### Adjusting biaxial strain in the (110) plane to reach a chosen density in MgAuPd6 (P4/mmm)

The density of MgAuPd6 (P4/mmm) should come to 11.378 g/cm³ (tolerance 0.030 g/cm³). The biaxial strain in the (110) plane is varied, and each setting is calculated with EAM in LAMMPS. Runs can be done only at 0, +1.5, +3 and +4.5 %.

Run 1, at +4.5 %, yields 10.845 g/cm³. Stretching a crystal usually lowers its density. With the value too low, that points to +3 % as the next setting. Result: 11.042 g/cm³. The last two runs, joined by a straight line, put the target near +0.4 %. Next is 0 %, the nearest available, with 11.384 g/cm³. This meets the target of 11.378 g/cm³. Search ends.